Problem: which of the 12 crystals of space group Cm that contain chlorine has a formation energy of -1.497 eV/atom, to within 0.030 eV/atom? The formation energy is calculated with PET-MAD-S 1.6+D3(BJ) in UPET 0.3.1, one candidate at a time.

The candidates and their mean nearest-neighbour distances, as found in earlier calculations, are given in the table.

```
candidate   mean nearest-neighbour distance (Å)
I3ClF12                                  1.9300
ScCuBr2Cl2                               2.5073
AlCuBr2Cl2                               2.3973
Cd3Br5Cl                                 2.7242
GaCuBr2Cl2                               2.3983
AsPN2Cl4                                 1.8462
Nb2Br7Cl                                 2.5178
CsGeBr2Cl                                2.7490
VInN2Cl2                                 2.0610
Nb2Br5Cl3                                2.4812
CdBrCl                                   2.6826
ICl3F12                                  1.7933
```

We are guided by earlier results for crystals of space group Cm that contain chlorine: where the mean nearest-neighbour distance is larger, the formation energy is mostly lower.

First, CdBrCl: -1.329 eV/atom. Too high, so CsGeBr2Cl is tried next, with its larger mean nearest-neighbour distance of 2.7490 Å. Result: -1.479 eV/atom. That is close enough to the target, so this crystal is the answer.